We're looking through 8 crystals of space group P3m1 that contain oxygen for an elastic constant C44 of 11.2 GPa, with a tolerance of 1.0 GPa. The elastic constant C44 of each candidate is calculated with MACE-MPA-0 in MACE 0.3.16 as we go.

The table below lists the formation energy of each candidate, known from earlier calculations.

```
candidate	formation energy (eV/atom)
MgZnO2	-2.1694
MgCdO2	-1.9136
Mg4SiGeO8	-2.6668
MgHgO2	-1.4935
Mg3Zn4CdO8	-1.9563
NbAlCO	-0.9499
CdCu3O4	-0.6559
Zn2CuO3	-1.2051
```

Because earlier results for crystals of space group P3m1 that contain oxygen show a higher formation energy mostly paired with a lower elastic constant C44, the formation energy guides which candidate to try.

The first candidate is NbAlCO, and it gives 15.7 GPa. The result exceeds the target, and the search turns to a higher formation energy. The choice is CdCu3O4, at -0.6559 eV/atom, which yields 11.0 GPa. Here we have it: this crystal is the one we wanted.